### In-plane stress of Ga2TeS (Ima2) as a function of biaxial strain in the (001) plane, and where it meets the target

For Ga2TeS (Ima2), the aim is to find the biaxial strain in the (001) plane at which the in-plane stress becomes -0.6 GPa, within 0.1 GPa. This was done with PBE, using GPAW. I should say that runs are possible at -1.5, -0.75, +0.75 and +1.5 % and at nothing in between.

The first run, at +0.75 %, gave 0.3 GPa. Up to now the value is too high. It is known that more stretching needs more tensile stress. Following that, the search moves on to -0.75 %, where the result is -0.3 GPa.

The linear estimate from the two latest runs is about -1.50 %. At -1.5 %, the nearest setting available, the result was -0.6 GPa. That meets the target within the tolerance, so there was no need to go further. In all, the search used three runs.